### Searching crystals with the cubic perovskite structure for a target elastic constant C11

Among 9 crystals with the cubic perovskite structure, I look for an elastic constant C11 of 106.5 GPa within 10.0 GPa. Each candidate is calculated in turn with PBEsol in GPAW.

For each candidate, earlier calculations provide the formation energy, which I list below.

\begin{tabular}{lr}
\hline
candidate & formation energy (eV/atom) \\
\hline
SnSiO3 & -1.84 \\
RbCdBr3 & -1.33 \\
RbGeI3 & -0.97 \\
LiPbH3 & 0.15 \\
NaPbI3 & -0.86 \\
HfPbO3 & -2.52 \\
TiBiO3 & -2.05 \\
CsCdI3 & -1.13 \\
RbPbBr3 & -1.35 \\
\hline
\end{tabular}

For crystals with the cubic perovskite structure, earlier results indicate that the elastic constant C11 is mostly lower where the formation energy is higher. This guides my choice.

1. A first calculation for RbGeI3 yields 50.7 GPa.
2. Since the value is too low, the next candidate should have a lower formation energy. I take RbPbBr3 (-1.35 eV/atom), which yields 52.5 GPa.
3. The result falls short of the target. I therefore choose SnSiO3, whose formation energy is lower at -1.84 eV/atom, and obtain 313.8 GPa.

I conclude the search after three runs without finding the wanted crystal. The search rule, together with the computed values, places the required formation energy between -1.84 eV/atom and -1.35 eV/atom, and none of the candidates not yet tried lies there. Of all results, the value for RbPbBr3, 52.5 GPa, came closest.